### Finding a crystal with a set minimum direct gap among crystals of space group R3m

Among 9 crystals of space group R3m, we looked for a minimum direct gap of 1.13 eV to within 0.10 eV, calculating one candidate at a time with evGW@r2SCAN in VASP. Structure relaxation had been done in advance, with r2SCAN. The mean atomic mass was already known for every candidate and is listed below.

<table>
<tr><th>candidate</th><th>mean atomic mass (u)</th></tr>
<tr><td>Si3Ge</td><td>39.22</td></tr>
<tr><td>MgZnS2</td><td>38.45</td></tr>
<tr><td>ZnAlAsSe</td><td>61.56</td></tr>
<tr><td>MgZnSe2</td><td>61.91</td></tr>
<tr><td>Si3Sn</td><td>50.74</td></tr>
<tr><td>MgZnO2</td><td>30.42</td></tr>
<tr><td>AlCdAsSe</td><td>73.32</td></tr>
<tr><td>K2TaNbO6</td><td>44.80</td></tr>
<tr><td>AlHgAsSe</td><td>95.37</td></tr>
</table>

We used a trend from earlier results for crystals of space group R3m: those with a higher mean atomic mass mostly have a smaller minimum direct gap.

1. We started with Si3Ge, which gave 2.01 eV.
2. Since the result was too high, we chose Si3Sn, with a higher mean atomic mass (50.74 u). Its result was 1.08 eV.

So this was the crystal in question, found after two runs.